# Reaching a chosen band gap in RbYS2 (R-3m) by adjusting biaxial strain in the (0001) plane

We want to find the biaxial strain in the (0001) plane at which RbYS2 (R-3m) attains a band gap of 3.188 eV, to within 0.010 eV. This is done with a series of calculations using mBJ in VASP. Before these calculations, the crystal structures had been relaxed with a different method, namely PBEsol. Runs can be made at -3, -2, -1 and 0 %, but not at values in between or beyond these.

The first run, at 0 %, gives 3.351 eV. With the first setting at the end of the range giving a value that is too high, there is only one direction left in which to look. The search therefore continues with −2 %, which yields 3.185 eV. This lies within the tolerance of the target, so the search ends here.